We want to find the pressure at which BaMnSb2 (I4/mmm) has a density of 6.81 g/cm³, with a tolerance of 0.03 g/cm³. To do this, we run PBEsol calculations in VASP at several settings. The calculations can only be run at the following settings: 0, 1, 2, 3 and 4 GPa.

To start, we try 3 GPa, which gives 6.69 g/cm³.

The result so far is too low. Since pressure raises the density, the next setting should lie on the side that corrects this, so we ran 4 GPa, which gave 6.81 g/cm³. The value is within the tolerance, which completes the search after two runs.